Adjusting biaxial strain in the (010) plane to reach a chosen volume per atom in Fe2Co3Ni6Pt (Pm)

For Fe2Co3Ni6Pt (Pm), I searched for the biaxial strain in the (010) plane that brings the volume per atom to 10.77 Å³ ± 0.02 Å³. All runs used PBEsol in VASP. My runs are restricted to a fixed set of settings, namely -2, -1, 0, +1 and +2 %.

I began with a run at +2 %, which gave 11.11 Å³.

At this point the result is too high. I know that stretching a crystal usually gives it more volume, so the next setting to try is 0 %. It gave 10.96 Å³.

A straight line through the last two runs reaches the target at about −2.5 %. The nearest available setting is −2 %, which gave 10.78 Å³.

The result lies within the tolerance of the target, so no further runs are needed.